At what pressure does the density of states near the Fermi level of LaZn2 (P6/mmm) come to 0.666 states/eV per atom, within a tolerance of 0.007 states/eV per atom? This is settled by calculations at the PBE level in CP2K 2026.2. The geometries used here are those obtained from an earlier relaxation with PBEsol. Calculations are, however, available only at 0, 1, 2, 3 and 4 GPa, so the answer must be drawn from these settings alone.

We begin at 0 GPa, which gives 0.800 states/eV per atom. 1 GPa is taken next, because the first run, made at the outermost setting, returned a value that was too high and so left only one direction open. The value at 1 GPa is 0.759 states/eV per atom. A straight line through the last two runs reaches the target at about 3.3 GPa. The nearest available setting is 3 GPa, which gives 0.695 states/eV per atom. A linear estimate from the last two points places the target near 3.9 GPa, so the next run is at 4 GPa, the closest setting available. It gives 0.669 states/eV per atom. This agrees with the target of 0.666 states/eV per atom to within the tolerance, and the search ends after four runs.

All the runs discussed in this section are collected below, in order of execution.

| pressure (GPa) | DOS within 0.2 eV of the Fermi level (states/eV per atom) |
|---|---|
| 0 | 0.800 |
| 1 | 0.759 |
| 3 | 0.695 |
| 4 | 0.669 |